Our task is to find the shear strain between [001] and [100] that brings the minimum direct gap of MgZnO2 (P4/mmm) to 3.08 eV, within 0.01 eV. Each trial is a calculation with AM05+U, run in VASP. The available settings are limited to 0, +1.5, +3 and +4.5 %. Other settings cannot be computed.

At 0 %, the starting point, the value comes out as 3.26 eV. The first setting tried was the outermost one available. The value it produced was too high. Only one direction is left open. The next run uses +1.5 % and returns 3.21 eV. A linear estimate from the last two runs puts the target at about +5.4 %. The closest setting we can use is +4.5 %, and it gives 3.08 eV. That is close enough to 3.08 eV, and we can stop here.